Matching a specified density among crystals that contain tungsten

Objective: identify which of 11 crystals that contain tungsten has a density of 8.438 g/cm³, within 0.500 g/cm³. The density is calculated for one candidate at a time with PBE+D3(BJ) in the unnamed plane-wave code. Candidates and their known mean atomic mass:

```
candidate     structure  mean atomic mass (u)
WBrCl3O              P1                  64.3
WS2               P-6m2                  82.7
NiPdIrWMo            Cm                 127.4
WSe2                 Cm                 113.9
WS2                  P1                  82.7
WGe           rock salt                 128.2
W2C               P-3m1                 126.6
WSi2             P6_222                  80.0
W2N              P4/mmm                 127.2
WBr2Cl2            Cmmm                  82.9
WS2        2H-MoS2 type                  82.7
```

In earlier results for crystals that contain tungsten, crystals with a higher mean atomic mass mostly also had a higher density, and this is used to direct the search. The search begins with WBr2Cl2, which gives 4.071 g/cm³. Below target. Selecting a higher mean atomic mass: WSe2, mean atomic mass 113.9 u, result 8.700 g/cm³. The value lies within the tolerance around the target of 8.438 g/cm³, so this crystal is the one sought.